A search over pressure for a chosen lattice parameter c of NiPdGe2 (P2_1/m)

To find the pressure at which NiPdGe2 (P2_1/m) had a lattice parameter c of 6.0346 Å, within 0.0090 Å, a series of r2SCAN calculations was run in the unnamed code. Runs could be performed only at 0, 3, 6 and 12 GPa.

At 0 GPa, the first run gave 6.0506 Å. The value so far was too high. Since pressure usually shortens the lattice parameters, the next run used 6 GPa, which gave 5.9656 Å. With the target between the results at 0 GPa and 6 GPa, the next run was placed at 3 GPa and gave 6.0059 Å. Although the target of 6.0346 Å fell between the results for the neighbouring settings 0 GPa and 3 GPa, both missed it by more than the tolerance. The best of them was 0 GPa, which gave 6.0506 Å. A linear estimate put the target at about 1.1 GPa.